Calculations at the LDA level with VASP 6.6.1 were used to find the share of Se replaced by S for which the formation energy of CsHgSbSe3 (Cmc2_1) equals -0.620 eV/atom to within 0.004 eV/atom. The available settings are restricted to 0, 33.3, 50, 83.3 and 100 %.

At 50 %, a value of -0.568 eV/atom was obtained.

The first result is above the target, so a second point at 33.3 % was calculated to find the direction of change. A value of -0.558 eV/atom was obtained.

As the last step had been taken in the wrong direction, the setting was changed to 100 % on the opposite side, where -0.621 eV/atom was obtained.

The target is thus reached at 100 %, with -0.621 eV/atom, after three runs in total.